## Biaxial strain in the (001) plane as a control on the strain normal to the plane of ZrTiGe2O8 (P2)

At which biaxial strain in the (001) plane does the strain normal to the plane of ZrTiGe2O8 (P2) reach -0.83 %, within 0.20 %? We answer this with PBE calculations in VASP. The choice of settings is limited to -1.5, -0.75, +0.75 and +1.5 %.

We start at -0.75 % and obtain 1.01 %. So far the result is too high. We know that a crystal that is stretched in a plane usually gets thinner across it. This points to +0.75 % as the next setting, which gives -0.91 %. The result lies within the tolerance, and the target of -0.83 % is met after two runs. An interpolation between the runs places exactly -0.83 % at about +0.688 %.